Target: a band gap of 1.72 eV for HfSiO4 (Cmmm), within 0.01 eV, to be reached by adjusting the biaxial strain in the (001) plane. Runs use PBE in VASP 6.6.1. Runs are possible only at -1.2, 0, +1.2 and +2.4 %.

At 0 % the result is 1.83 eV. That is too high, and one run does not show which way to go, so a second run is made at -1.2 %. It gives 1.92 eV. A linear estimate from the last two runs points to about +1.5 %. The closest available setting, +1.2 %, gives 1.76 eV. Moving further in the same direction, to +2.4 %, gives 1.72 eV. This is within the tolerance, so the search ends.